This search goes through 9 films with (10-10) faces to find one whose electron affinity is 3.042 eV, within 0.080 eV. Candidates are run one at a time with PBEsol in VASP. The following table gives the band gap for each candidate, as obtained in earlier calculations.

| candidate | crystal structure | film | band gap (eV) |
|---|---|---|---|
| Cs2MgCdBr6(10-10) | P-3m1 | 6.6 Å | 3.5 |
| Sc2GaInO6(10-10) | P-3m1 | 8.7 Å | 2.0 |
| Mg4CdO5(10-10) | – | 14 Å, Cd at the surface | 1.5 |
| InAs(10-10) | wurtzite | 11.2 Å | 0.6 |
| Ga2BN3(10-10) | – | 8 Å, B at the surface | 2.1 |
| AlAgO2(10-10) | P6_3/mmc | 12.5 Å | 1.2 |
| LiBr(10-10) | wurtzite | 7.2 Å | 5.0 |
| LiGaS2(10-10) | P-3m1 | 9.2 Å | 1.5 |
| Ce2ZrO6(10-10) | P-3m1 | 13.0 Å | 1.8 |

Earlier results for films with (10-10) faces show that those with a larger band gap mostly have a smaller electron affinity. This guides which candidate to try next.

1. Our first calculation, for AlAgO2(10-10), gives an electron affinity of 4.109 eV.
2. The result is above the target. We move to a crystal with a larger band gap, Cs2MgCdBr6(10-10) at 3.5 eV, and obtain 2.280 eV.
3. From a straight line through the last two points, the target should lie near a band gap of 2.5 eV. Among the remaining candidates, Ga2BN3(10-10) (2.1 eV) is closest, and it yields 3.934 eV.

For a target of 3.042 eV, the results so far and the search rule place the required band gap between 2.1 eV and 3.5 eV. None of the candidates not yet tried has a band gap in that window, so the search ends without a match after three runs. The best result was 2.280 eV, found for Cs2MgCdBr6(10-10).